HfO2 (P4_2/nmc): gap between filled and empty levels against share of Hf replaced by V

We look for the share of Hf replaced by V at which HfO2 (P4_2/nmc) has a gap between filled and empty levels of 6.44 eV. A deviation of up to 0.20 eV is accepted. Each run is an HSE06 calculation with the unnamed code. Runs are only possible at 0, 6.25, 12.5 and 25 %.

Starting point: 25 %. This gives 2.66 eV. The opening run used one end of the settings. Its value is below what we want. Only the settings on one side can help now. With 12.5 %, the result is 2.84 eV. Right direction, too short a step. A run at 6.25 % gives 2.98 eV. The last change helped but did not reach the target. We go further, to 0 %, and get 6.34 eV. That is within the tolerance of the target. The search ends here.